In this exercise, the pressure is varied until the lattice parameter a of TiGeO4 (Cmmm) lies within 0.01 Å of 6.35 Å. The lattice parameter a is calculated with PBEsol in VASP. For this exercise, the available settings are limited to 0, 2.5, 5 and 7.5 GPa.

At 2.5 GPa, the first run gives 6.37 Å.
So far the result is too high, and it is known that pressure usually shortens the lattice parameters. The search therefore continues with 7.5 GPa and obtains 6.32 Å.
The last two runs, joined by a straight line, point to about 4.5 GPa. At 5 GPa, the nearest setting available, the result is 6.35 Å.
This result lies within the tolerance, and the search ends here.

In the table that follows, the runs described above are given in the same order as they were run.

| pressure (GPa) | a (Å) |
|---|---|
| 2.5 | 6.37 |
| 7.5 | 6.32 |
| 5 | 6.35 |